Using vdW-DF in SIESTA 5.4.2, we search for the strain along [100] under uniaxial stress that gives La3NbO7 (Cmcm) a minimum direct gap of 3.051 eV, within 0.001 eV. The crystal structures had been relaxed with PBE before these calculations. Only the settings -4.5, -3, -1.5 and 0 % were available for the calculations.

We start at 0 %, which gives 3.053 eV. With the first run at an extreme setting and its value too high, every remaining setting lies on one side of it. Of these, we take -1.5 % next, and it gives 3.048 eV. The results for -1.5 % and 0 %, two neighbouring settings, bracket the target of 3.051 eV, but each lies outside the tolerance. The nearest is the one for 0 %, which gives 3.053 eV. A straight line between the two results crosses the target at about -0.6 %.